## Searching films with (100) faces for the desired minimum direct gap

Which of 11 films with (100) faces has a minimum direct gap of 1.81 eV, within 0.20 eV? The candidates were calculated one at a time with PBEsol in Quantum ESPRESSO to answer this. Earlier calculations give the mean nearest-neighbour distance of every candidate, and these values are collected in the following table.

| candidate | crystal structure | film | mean nearest-neighbour distance (Å) |
|---|---|---|---|
| Pb3Se2S(100) | Immm | 8.5 Å | 2.7783 |
| BaCa2As2(100) | Cmc2_1 | 4.6 Å | 2.9178 |
| LaCuSeO(100) | P4/nmm | 6.0 Å | 2.3204 |
| YSc4N5(100) | C2/m | 18.6 Å | 2.1568 |
| SiGeO4(100) | P2_1 | 4.3 Å | 1.6484 |
| GaInSb2(100) | Pmn2_1 | 4.4 Å | 2.6503 |
| ZrBN2Cl(100) | I-4m2 | 5.9 Å | 1.7409 |
| Pb4TeSeS2(100) | C2/m | 7.0 Å | 2.7725 |
| Cd2HgSe2S(100) | Imm2 | 6.4 Å | 2.5482 |
| NaMgF3(100) | Pnma | 8.2 Å | 2.0071 |
| GeSnO4(100) | P-42_1m | 6.9 Å | 1.8903 |

Among films with (100) faces, a larger mean nearest-neighbour distance has mostly gone along with a smaller minimum direct gap in earlier results, which served as a guide in this search. The first candidate is ZrBN2Cl(100), whose minimum direct gap comes out as 2.02 eV. Being too high, the result leads to GeSnO4(100), a candidate with a larger mean nearest-neighbour distance of 1.8903 Å. Its calculation gives 1.83 eV. The value is close enough to 1.81 eV to identify this crystal as the one sought, after two runs.